We looked for the biaxial strain in the (0001) plane at which CdSnO3 (R-3) has a volume per atom of 12.98 Å³, to within 0.01 Å³, using PBEsol+D3 in SIESTA 5.4.2. Runs were only possible at -1.5, -1, -0.5 and 0 %.

We started at 0 %, which gave 13.05 Å³. Because stretching a crystal usually gives it more volume and the last result was too high, the next setting followed directly: −0.5 %. Its run gave 13.00 Å³.

The step had been in the right direction but too small. A run further on, at −1 %, gave 12.95 Å³. The search ended without a match. The target of 12.98 Å³ lay between the results for −1 % and −0.5 %, which are adjacent settings, yet both missed the tolerance. −0.5 % came closest at 13.00 Å³. Linear interpolation put the target at about −0.70 %.